Cd6TeSe5 (Cm): determination of the biaxial strain in the (010) plane required for a specified band gap

This memo sets out a search for the biaxial strain in the (010) plane giving Cd6TeSe5 (Cm) a band gap of 0.627 eV within 0.020 eV, using r2SCAN calculations in VASP 6.6.1. Calculations can only be run at the following settings: 0, +0.75, +1.5 and +2.25 %.

At +0.75 % the result is 0.749 eV.

That is too high. To establish the direction, a second run at 0 % was made, giving 0.829 eV.

That moved away from the target, so we went the other way, to +1.5 %, which gives 0.665 eV.

Moving the right way, but not far enough: the search continued to +2.25 %, giving 0.576 eV.

Neither +1.5 % nor +2.25 % gives a result within tolerance, although the target of 0.627 eV lies between them and no setting sits between the two. The closer of the pair is +1.5 %, with 0.665 eV. Interpolating linearly gives an estimate of about +1.82 %.

For reference, all runs are tabulated below in chronological order.

<table>
<tr><th>strain (%)</th><th>band gap (eV)</th></tr>
<tr><td>0.75</td><td>0.749</td></tr>
<tr><td>0</td><td>0.829</td></tr>
<tr><td>1.5</td><td>0.665</td></tr>
<tr><td>2.25</td><td>0.576</td></tr>
</table>